Here's the question. At what share of Se replaced by S does the ionisation energy of PtSe2 (single layer) reach 5.90 eV, within 0.03 eV? We answer it with PBE calculations in Quantum ESPRESSO 7.5. Runs are possible at 0, 33.3, 66.7 and 100 %. That's the full list.

Start with 66.7 %. It comes out at 6.08 eV. We're above the target. Which way to move? One run can't say. So we try 0 %, and get 5.75 eV.

Put a straight line through those two points. The target sits at roughly 30 %. We run 33.3 %, the nearest setting, and get 5.90 eV. That is close enough to 5.90 eV. The search is done after three runs.